**Searching crystals of four elements for a wanted band gap**

Of 13 crystals of four elements, I want the one whose band gap is 1.694 eV, within 0.090 eV. Calculations with TASK in GPAW are done for one candidate at a time. The crystal structures had been relaxed with r2SCAN before these calculations. Each candidate's mean atomic mass is already available and appears in the table below.

```
candidate,mean atomic mass (u)
AlAgSiTe4 (I-4),96
TiGeSn2O8 (Cmm2),40
Li2Ga2SeS3 (C2),41
Sr2HfTiO6 (P4/mmm),50
LaNbSi2O8 (I-4m2),35
ZnCdSeS (P3m1),72
LuScAs2O8 (I-4m2),41
GaAgSiSe4 (I-4),75
Ca2ScTaO6 (Fm-3m),40
Tl3AsSe2S (Cm),125
Zn2BeTeSe2 (P3m1),71
CaMgSi2P4 (I-4),31
Cs2AgBiBr6 (Fm-3m),106
```

The choice is guided by earlier results for crystals of four elements. In these, crystals with a higher mean atomic mass mostly have a smaller band gap. GaAgSiSe4 is calculated first and gives 2.876 eV. The result is above the target. I turn to a crystal with a higher mean atomic mass, Cs2AgBiBr6 (106 u), which gives 2.245 eV. Too high, so I pick Tl3AsSe2S, whose mean atomic mass is higher at 125 u. Its result is 1.733 eV. So this is the crystal that fits the target of 1.694 eV. The search ends after three runs.